The question here is at which strain along [010] under uniaxial stress the band gap of SiO2 (Cc) reaches 5.533 eV, within 0.005 eV. We answer it with PBE calculations in Quantum ESPRESSO 7.5. The available settings are limited to 0, +1, +2 and +3 %.

The first calculation is done at +3 %. It comes out at 5.453 eV.
The value from the first run, made at one end of the range of settings, is too low. The remaining candidates all lie on one side of it. Taking +1 % next, we get 5.535 eV.
The search is complete after two runs. The setting +1 % gives 5.535 eV, which meets the target of 5.533 eV.
Between the runs, the value would pass exactly 5.533 eV at about +1.05 %, judging by interpolation.